## Screening crystals of three elements for Debye temperature

Which of 13 crystals of three elements has a Debye temperature of 525.9 K, to within 20.0 K? The Debye temperature is obtained candidate by candidate from rSCAN calculations in VASP 6.6.1. From earlier calculations, the candidates have the following values of mean nearest-neighbour distance.

```
candidate         structure  mean nearest-neighbour distance (Å)
Pb2TeS               P4/mmm                                3.138
Ge4Se3S               Pm-3m                                2.784
YScN2                P4/mmm                                2.353
HfPbO3     cubic perovskite                                2.228
MgBe2P2               P-3m1                                2.295
Al4SbAs3              P-43m                                2.499
Ti3AuC                Pm-3m                                2.253
Si4GeSn               I-4m2                                2.419
TiPtGe         half-Heusler                                2.576
HfPtGe         half-Heusler                                2.654
MgCdO2               P4/mmm                                2.262
MgBe2As2              P-3m1                                2.387
HfNF           half-Heusler                                2.214
```

The choice of candidates rests on a trend seen in earlier results for crystals of three elements, where a larger mean nearest-neighbour distance mostly comes with a lower Debye temperature. For the first candidate, Pb2TeS, the calculation gives 202.0 K. This is too low, so a crystal with a smaller mean nearest-neighbour distance is taken next: TiPtGe, whose mean nearest-neighbour distance is 2.576 Å. It gives 352.1 K. A result below the target calls for a crystal with a smaller mean nearest-neighbour distance. The next candidate, Ti3AuC (2.253 Å), gives 525.1 K. This crystal thus meets the target of 525.9 K within the tolerance and ends the search after three runs.